The strain along [010] under uniaxial stress at which the band gap of Si2CO6 (C2) attains 8.402 eV, to within 0.009 eV, is to be determined. For this purpose, calculations are carried out with HSE06@PBE using GPAW 26.7.0. All calculations were performed on structures that had been relaxed with LDA beforehand. The settings open to calculation are restricted to -2.4, -1.2, 0, +1.2 and +2.4 %.

The search is begun at 0 %, where 8.449 eV is obtained. This value is too high. Since a single run does not show in which direction to proceed, a second run is made at +1.2 %. It gives 8.402 eV. With this result the target of 8.402 eV is reached within the tolerance, and the search is ended.